Target: a Fermi velocity of 6.953 ×10⁵ m/s ± 0.010 ×10⁵ m/s for PdTe2 (CdI2 type), by adjusting the strain along [11-20] under uniaxial stress. Calculations: PBEsol, the unnamed code. Runs are only possible at the settings -4.5, -3, -1.5 and 0 %.

The search begins at 0 %, with a result of 6.661 ×10⁵ m/s. Since the first run already sat at the end of the range and fell short of the target, only settings on one side are left. Next is -3 %: 6.820 ×10⁵ m/s. A linear estimate from the last two points puts the target near -5.5 %. We run at -4.5 %, the closest setting, and get 6.952 ×10⁵ m/s. With this result inside the tolerance, the search is complete.